Using PBEsol in Quantum ESPRESSO 7.5, we looked for the biaxial strain in the (001) plane at which the density of ZrTiPb2O6 (I4/m) comes to 8.23 g/cm³, allowing a deviation of 0.03 g/cm³. Calculations are available only at -1.5, 0, +1.5 and +3 %, so the answer is limited to these settings.

We started at 0 %, which gives 8.32 g/cm³.

The value so far is too high, and since stretching a crystal usually lowers its density, the next run moved to +3 %, which gave 8.01 g/cm³.

The last two runs, joined by a straight line, suggest roughly +0.9 %, and the nearest setting we could use, +1.5 %, yields 8.17 g/cm³.

Since the target of 8.23 g/cm³ lies between the results for 0 % and +1.5 %, which are neighbours among the available settings, and neither is within the tolerance, the search finds no suitable setting. The best is +1.5 % with 8.17 g/cm³. A straight line through both results meets the target near +0.9 %.